Biaxial strain in the (0001) plane as a control parameter for the volume per atom of Ba3Nb2ZnO9 (P-3m1)

At which biaxial strain in the (0001) plane does the volume per atom of Ba3Nb2ZnO9 (P-3m1) reach 14.8 Å³, within 0.1 Å³? This section answers the question with PET-OMat-S calculations in UPET. Calculations are available only at -2.4, -1.2, 0, +1.2 and +2.4 %.

Beginning at -2.4 %, the calculation returns 13.9 Å³. It is known that stretching a crystal usually gives it more volume. Given a result that is too low, the search continued with 0 %, which gave 14.4 Å³. A straight line through the last two runs reaches the target at about +1.9 %. The nearest available setting is +2.4 %, which gives 14.8 Å³. With this result inside the tolerance, the search is complete.